I looked for the biaxial strain in the (001) plane at which MgH2 (Pbcn) has an effective hole mass of 1.333 mₑ, allowing 0.020 mₑ either way, using TPSS in Quantum ESPRESSO 7.5. The calculations used crystal structures that had previously been relaxed with PBE. Only the settings -2, -1, 0, +1 and +2 % can be run, and no values in between.

I began at 0 %, which gave 1.191 mₑ. This value is too low. As one run does not show which way to go, I tried -1 % next, which gave 1.325 mₑ. With this result the target is met within the tolerance, after two runs.